We want the pressure at which LaAlO3 (R-3c) has a density of 6.63 g/cm³, within 0.01 g/cm³. To find it, runs are made with PET-OMAD-S in UPET. The choice of settings is limited to 0, 1.5, 3 and 4.5 GPa, and no further values can be calculated.

The first run, at 0 GPa, gives 6.47 g/cm³. As things stand the result is too low. We know that pressure raises the density, and this points towards 3 GPa. That setting gives 6.57 g/cm³. A straight line through the last two runs reaches the target at about 4.8 GPa. The nearest available setting is 4.5 GPa, which gives 6.63 g/cm³. The result falls within the tolerance, so no further runs are needed. In all, three runs were made.